For AuPd (R-3m), we look for the biaxial strain in the (11-20) plane that brings the density to 15.675 g/cm³, allowing a tolerance of 0.040 g/cm³. Each run is a calculation with r2SCAN in VASP. It is worth stating the constraint explicitly: the only settings available for runs are -3, -1.5, 0, +1.5 and +3 %.

The first calculation is done at 0 %. It gives 15.509 g/cm³. The value so far is too low. Since stretching a crystal usually lowers its density, the next setting should lie on the side this indicates, and so we take -3 %, which gives 15.787 g/cm³. A linear estimate from the last two runs puts the target at roughly -1.8 %. The nearest setting is -1.5 %, which gives 15.680 g/cm³. This is within the tolerance, and the search is complete after three runs.

For reference, all of these runs are collected here in the order they were carried out.

| strain (%) | density (g/cm³) |
|---|---|
| 0 | 15.509 |
| -3 | 15.787 |
| -1.5 | 15.680 |